The aim is the share of Nb replaced by V giving NbB2 (P6/mmm) a heat capacity at 300 K of 15.17 J/(K·mol of atoms), within 0.06 J/(K·mol of atoms), found by PBEsol calculations in VASP. Values exist only at 0, 33.3, 66.7 and 100 %, with no intermediate settings.

The search starts at 33.3 %, with 16.23 J/(K·mol of atoms). This is too high, and the direction is not yet known, so a second run is made at 100 %, giving 15.21 J/(K·mol of atoms). The target of 15.17 J/(K·mol of atoms) is thus met within the tolerance.